To find which of 16 crystals that contain calcium reached a maximum zone-centre phonon frequency without LO shift of 454.42 cm⁻¹, within 20.00 cm⁻¹, candidates were calculated singly with LDA in SIESTA. Below are the candidates together with their volume per atom, as found in earlier calculations.

```
candidate   structure  volume per atom (Å³)
CaPb2Bi2        P-3m1                  33.9
CaCuO2         P4/mmm                  11.2
Ca3SnO          Pm-3m                  20.9
CaCuSeO          Pmmm                  17.5
SrCaSbI          Pmmm                  33.1
Ca2SeS          P-6m2                  28.3
CaZrN2           R-3m                  12.8
CaMg2Bi2        P-3m1                  28.6
CaMgS2         P4/mmm                  19.6
CaSiGe            R3m                  22.0
Na2CaH2Cl2     P4/mmm                  21.3
CaMgAsI          Pmm2                  34.7
Ca2MgS3         P-3m1                  20.1
Ca3SnS          Pm-3m                  27.7
Ca3SnSe         Pm-3m                  30.1
Ca3TeC          Pm-3m                  23.4
```

The choice of candidates drew on a pattern seen earlier in crystals that contain calcium: where the volume per atom was larger, the maximum zone-centre phonon frequency without LO shift was mostly lower. The first candidate was Ca2MgS3, with a maximum zone-centre phonon frequency without LO shift of 355.23 cm⁻¹. Since the value was below the target, CaMgS2 was tried next, with a smaller volume per atom of 19.6 Å³. The result was 329.76 cm⁻¹. The result for CaMgS2 moved away from the target, against the rule of thumb, so the volume per atom was not all that counted. The search went on. Since the value was below the target, CaZrN2 was tried next, with a smaller volume per atom of 12.8 Å³. The result was 618.67 cm⁻¹. The last two points, on a straight line, placed the target at a volume per atom of about 16.7 Å³. Among those left, CaCuSeO with 17.5 Å³ came closest. Its result was 443.71 cm⁻¹. This crystal met the target, and the search ended there.